We want to find the pressure at which HfSn3Se8 (Pm-3m) has a mean nearest-neighbour distance of 2.8101 Å, give or take 0.0040 Å. The runs use PET-MAD-S 1.6 in UPET. Calculations are possible at 0, 2, 4 and 8 GPa, and at no other settings.

To begin, we calculate at 0 GPa. The result is 2.8341 Å. The result so far is too high. Since pressure usually brings the atoms closer together, the next run moves to 2 GPa, which gives 2.8108 Å. The result falls within the tolerance, which completes the search.